## Finding a crystal with a chosen formation energy among crystals that contain chlorine

We want to find, among 9 crystals that contain chlorine, a crystal with a formation energy of -1.44 eV/atom, allowing 0.05 eV/atom either way. The formation energy is calculated one candidate after another with PET-OMAD-S in UPET. The mean nearest-neighbour distance of every candidate is already known from earlier calculations, and the values are collected in the following table.

```
candidate	mean nearest-neighbour distance (Å)
Mg4SbNCl2 (I-4m2)	2.398
CsKPdCl4 (Imma)	2.583
KAg3Cl4 (Pm-3m)	2.810
Cs2BrCl (P-3m1)	3.510
CsSn2PCl6 (P4/mmm)	2.877
CsCl (rock salt)	3.445
Zn4Cd2Hg2P4Br3Cl (Fmm2)	2.418
Mg2CdPCl3 (P4/mmm)	2.579
Cs2SrSnCl6 (P4/mmm)	2.996
```

For crystals that contain chlorine, earlier results indicate that mean nearest-neighbour distance and formation energy mostly run against each other. A larger mean nearest-neighbour distance tends to mean a smaller value of formation energy, and we let this steer the search. We start with Cs2BrCl, for which the calculation gives -1.95 eV/atom. We are below the target and therefore move to a smaller mean nearest-neighbour distance. For Cs2SrSnCl6, at 2.996 Å, we find -1.90 eV/atom. That falls short, so we pick a candidate with a smaller mean nearest-neighbour distance, namely CsKPdCl4 (2.583 Å), which yields -1.42 eV/atom. This is the crystal we were looking for, and it took three runs to find it.